Screening crystals of space group Pm for a target Debye temperature

Which of these 11 crystals of space group Pm has a Debye temperature of 299 K, within 7 K? We calculate the Debye temperature one candidate at a time, using SevenNet-l3i5 in SevenNet.

Earlier runs already give the volume per atom for all candidates. See the table.

\begin{tabular}{lr}
\hline
candidate & volume per atom (Å³) \\
\hline
HfSi3Ge2C2 & 16.4 \\
HfTi2WSi4 & 15.3 \\
Ge3SnTe2S2 & 27.1 \\
Mg2Zn5CdO8 & 12.9 \\
Ga4In2Sb3As2P & 28.1 \\
Si3Ge11Sn2 & 24.5 \\
CoPd2PtSi4 & 14.3 \\
In6SbAs3P2 & 29.6 \\
AlGa2InO6 & 11.5 \\
HfGeSn2O8 & 13.4 \\
V2NiPt5Si8 & 14.4 \\
\hline
\end{tabular}

In earlier results for crystals of space group Pm, volume per atom and Debye temperature mostly move in opposite directions. A larger volume per atom points to a lower Debye temperature. The next candidate is picked on that basis.

Run 1 is Ge3SnTe2S2. The Debye temperature comes out at 149 K.

Below target. Next candidate: HfTi2WSi4, whose volume per atom is smaller at 15.3 Å³. Result: 388 K.

Too high, so we look for a larger volume per atom. Si3Ge11Sn2 has 24.5 Å³. It gives 270 K.

Too low. Next is a crystal with a smaller volume per atom: HfSi3Ge2C2, at 16.4 Å³. It gives 302 K.

This crystal fits the target 299 K. The search ends here, after four runs.